Candidates among films with (001) faces that contain oxygen with a prescribed ionisation energy

Sought: a crystal among 10 films with (001) faces that contain oxygen whose ionisation energy is 3.6 eV, within 0.1 eV. The ionisation energy is obtained with PBE in VASP, for one candidate at a time.

The mean nearest-neighbour distance of each candidate, known from earlier calculations, is listed in the following table.

```
candidate      crystal structure                    film  mean nearest-neighbour distance (Å)
SrCuO2(001)                 Cmcm                   4.0 Å                                 2.00
MgSiO3(001)                 C2/m                   5.6 Å                                 1.70
NaGdO2(001)             I4_1/amd                   5.3 Å                                 2.28
Mg3Zn2O5(001)               Immm                  15.1 Å                                 2.09
PbCO3(001)                  Pnma                   4.3 Å                                 1.53
Si5S2O8(001)                   –   9 Å, S at the surface                                 1.67
Ba2HfO4(001)              I4/mmm                  13.5 Å                                 2.29
HfCdO3(001)                 C2/m                   7.1 Å                                 2.05
MgTiO3(001)                 C2/m                  11.8 Å                                 1.91
MgZnO2(001)                    –  9 Å, Zn at the surface                                 2.12
```

Among films with (001) faces that contain oxygen, a larger mean nearest-neighbour distance has mostly been found together with a lower ionisation energy in earlier results, and the selection was guided accordingly.

First, MgZnO2(001) is calculated, giving an ionisation energy of 4.6 eV. Since the value is too high, a candidate with a larger mean nearest-neighbour distance is chosen. Ba2HfO4(001) (2.29 Å) gives 3.6 eV. The target 3.6 eV is thereby met, so this crystal was taken as the one looked for.